The task is to find the share of P replaced by N at which Al3Ga2InP6 (Cm) has a lattice parameter a of 17.91 Å, within 0.10 Å. Calculations with PBE in SIESTA 5.4.2 provide the answer. For this task, you pick your runs from 0, 16.7, 66.7, 83.3 and 100 % and from nothing else.

A first calculation at 0 % gives 20.59 Å. The first value is too high, and the setting behind it already lies at the edge of the range. The remaining candidates all lie on one side, and 66.7 % comes next. It yields 18.28 Å. Drawing a straight line through the last two results puts the target near 77 %. The run at 83.3 %, the nearest setting, gives 17.68 Å. None of the available settings works. The results for 66.7 % and 83.3 % enclose the target of 17.91 Å, and both lie outside the tolerance. Of the two, 83.3 % comes closest with 17.68 Å. A linear estimate places the target at about 77 %.